Crystals with the rock-salt structure screened for lattice parameter a

This section searches 12 crystals with the rock-salt structure for a lattice parameter a of 6.2145 Å, within 0.0600 Å. Calculations are done individually with UPET, using PET-MAD-S 1.6+D3(BJ).

The following table lists the candidates with their mean atomic masses, which are known beforehand.

\begin{tabular}{lr}
\hline
candidate & mean atomic mass (u) \\
\hline
ZnS & 48.7 \\
NaBr & 51.4 \\
BaTe & 132.5 \\
BaO & 76.7 \\
BaSe & 108.2 \\
SrS & 59.8 \\
AgBr & 93.9 \\
NaCl & 29.2 \\
ScN & 29.5 \\
CsF & 76.0 \\
BaS & 84.7 \\
SrSe & 83.3 \\
\hline
\end{tabular}

For crystals with the rock-salt structure, earlier results indicate that a higher mean atomic mass mostly goes with a larger lattice parameter a. The next candidate is chosen on this basis.

Starting with BaSe, the result is 6.6015 Å.

Too high. Moving to a lower mean atomic mass, the next run is BaS (mean atomic mass 84.7 u), with a result of 6.3877 Å.

From a straight line through the two most recent results, the target lies at a mean atomic mass of about 65.7 u. The next run is therefore SrS (mean atomic mass 59.8 u), giving 6.0155 Å.

A straight line through the last two results puts the target at a mean atomic mass of about 73.1 u. Of the remaining candidates, CsF comes nearest (76.0 u), and it gives 5.9847 Å.

Contrary to expectation, CsF lies further from the target. Factors other than the mean atomic mass evidently matter, and the search goes on. Since the value is below the target, SrSe is chosen next for its higher mean atomic mass of 83.3 u. It yields 6.2326 Å.

With this result the target of 6.2145 Å is met. This is the crystal sought.